Target: a band gap of 1.38 eV for Cs2PdI2F4 (C2/m), within 0.02 eV. The biaxial strain in the (010) plane is varied. Runs use HSE06@PBE in GPAW 26.7.0. Relaxation of the structures was done earlier, with PBE. Runs are available only at -1.2, 0, +1.2 and +2.4 %.

The first run is at 0 %. It gives 1.34 eV. The result is too low. One point does not give a direction. So the next run is at -1.2 %, giving 1.26 eV. Moving in that direction does not help. At +1.2 %, on the other side, the result is 1.43 eV. No available setting hits 1.38 eV. Between 0 % and +1.2 % the result crosses the target, but both ends fall outside the tolerance. Nearest: 0 %, 1.34 eV. Straight-line estimate: about +0.5 %.